The aim was to find, among 9 crystals that contain cadmium, one whose effective hole mass is 0.63 mₑ to within 0.01 mₑ. I used LDA in SIESTA and calculated one candidate at a time. I start from the minimum direct gaps obtained in earlier calculations, which the table below gives for each candidate.

| candidate | structure | minimum direct gap (eV) |
|---|---|---|
| CdPbSeS | P3m1 | 1.58 |
| Mg2Cd2TeSeS2 | Amm2 | 1.12 |
| Cd5HgTe6 | P3m1 | 0.44 |
| Zn4CdSe2S3 | R3m | 1.39 |
| CdZnS2 | P6_3mc | 1.44 |
| CdZnS2 | P-4m2 | 1.54 |
| ZnCdHgS3 | P3m1 | 0.62 |
| Cd5Te4Se | I-4 | 0.63 |
| CdPbS2 | R-3m | 1.08 |

I relied on a trend seen in earlier results for crystals that contain cadmium: where the minimum direct gap is larger, the effective hole mass is mostly larger as well.

My first calculation was for ZnCdHgS3. The result is 0.20 mₑ. Too low, so I looked for a larger minimum direct gap and took CdPbSeS (1.58 eV). The result is 0.63 mₑ. This crystal is the one I was looking for.